## The volume per atom of Ge2CSO (Cc) as a function of biaxial strain in the (001) plane

This section locates, by PBE calculations in GPAW 26.7.0, the biaxial strain in the (001) plane for which the volume per atom of Ge2CSO (Cc) equals 18.75 Å³ within 0.05 Å³. Calculations are available only at -1.5, -0.75, 0, +0.75 and +1.5 %.

The first run, at 0 %, gives 18.28 Å³. It is known that stretching a crystal usually gives it more volume. As the result was too low, the search moved to +1.5 % and obtained 18.78 Å³. The result meets the target of 18.75 Å³ within the tolerance, ending the search after two runs.